## Crystals that contain hafnium screened for a target band gap

The aim is to identify, among 14 crystals that contain hafnium, one with a band gap of 1.758 eV (within 0.200 eV), calculating candidates one after another with PBE in CP2K. Prior to computing the properties, each structure was relaxed with PBEsol.

Each candidate's mean atomic mass, known before the search, is shown below.

```
candidate      structure  mean atomic mass (u)
Zr2HfTiO8          P-42m                 44.73
BaSrHf2O6           Cmmm                 67.79
ZrHfO4            I4_1/a                 55.62
HfTaSi2             Pmmm                103.90
HfNbMo2O8             P2                 49.27
HfGeO4            P2_1/m                 52.52
HfSn2Pb3O9        P4/mmm                 78.77
BaSrHf2Pt4Bi4        R3m                183.18
ZrHf2TiO8             Cm                 52.01
Zr3HfO8            P-4m2                 48.35
Hf4Co7Ge6          Im-3m                 91.90
Hf2MoN3            P-3m1                 82.49
SrCaHfTaO6           I-4                 58.31
BaCaHfSnO6         F-43m                 57.06
```

For crystals that contain hafnium, earlier results indicate that the band gap is mostly smaller where the mean atomic mass is higher. This relation was used to choose candidates.

The first candidate is Zr2HfTiO8, with a calculated band gap of 3.397 eV.

As the value is above the target, HfSn2Pb3O9 is chosen next for its higher mean atomic mass of 78.77 u, and it gives 1.853 eV.

Hence this crystal is the one being looked for, and no further candidates need to be examined.